Target: a mean nearest-neighbour distance of 2.1823 Å (tolerance 0.0007 Å) for TaN (rock salt), to be reached by adjusting the pressure. Method OFR2, code VASP. The choice of setting is restricted to 0, 2.5, 5 and 7.5 GPa.

Run 1, at 0 GPa: 2.1969 Å. Value too high. The correction follows from the fact that pressure usually brings the atoms closer together, so 5 GPa is run next and gives 2.1869 Å. From the last two runs, a linear estimate gives roughly 7.3 GPa. The closest setting that can be used is 7.5 GPa. It yields 2.1821 Å. This matches the target within tolerance. Three runs in total.